Using LDA in the unnamed plane-wave code, we searched for the biaxial strain in the (0001) plane at which the mean nearest-neighbour distance of InSe (P6_3/mmc) equalled 2.5954 Å within 0.0020 Å. Calculations were limited to the settings -4.5, -3, -1.5 and 0 %.

A first run was made at 0 %. It gave 2.6195 Å. At this stage the value was too high. It is known that stretching a crystal usually moves its atoms apart. The search therefore continued with -1.5 %, and the result was 2.6064 Å. A straight line through the last two runs reached the target at about -2.8 %. The nearest available setting was -3 %, which gave 2.5941 Å. With the result inside the tolerance around the target of 2.5954 Å, the search finished after three runs.